### On the pressure required for a given lattice parameter a of Sr2ZrTiO6 (Pmm2)

This problem asks for the pressure that brings the lattice parameter a of Sr2ZrTiO6 (Pmm2) to 3.95 Å, within 0.01 Å. Each run is a PBEsol calculation in VASP. Calculations can be carried out only at the following settings: 0, 2, 4, 6 and 8 GPa.

The search begins at 0 GPa, where the result is 4.01 Å. The result so far is too high, and since pressure usually shortens the lattice parameters, the setting 2 GPa is the appropriate next step. It gives 4.00 Å. The last step went in the right direction but not far enough, so the next run is made further on, at 4 GPa. It gives 3.98 Å. The result moved toward the target without reaching it, so 6 GPa, further on, is tried next. The result is 3.97 Å. A straight line through the last two runs reaches the target at about 10.0 GPa. The nearest available setting is 8 GPa, which gives 3.95 Å. This lies within the tolerance of the target value, and no further runs are needed.